The task is to bring the density of TiNi (P4/nmm) to 6.52 g/cm³, within 0.01 g/cm³, by changing the biaxial strain in the (001) plane. Each run is a PBEsol calculation in Quantum ESPRESSO. The available settings are 0, +1, +2 and +3 %. Runs at any other setting are not possible.

We begin with 0 % and obtain 6.73 g/cm³. From physics we know that stretching a crystal usually lowers its density. The current value is too high, so we move to +2 %. The result is 6.59 g/cm³. We draw a straight line through the last two results. It meets the target near +3.0 %. We run at +3 %, the closest setting, and get 6.52 g/cm³. The value matches 6.52 g/cm³ within the tolerance, and no further run is needed.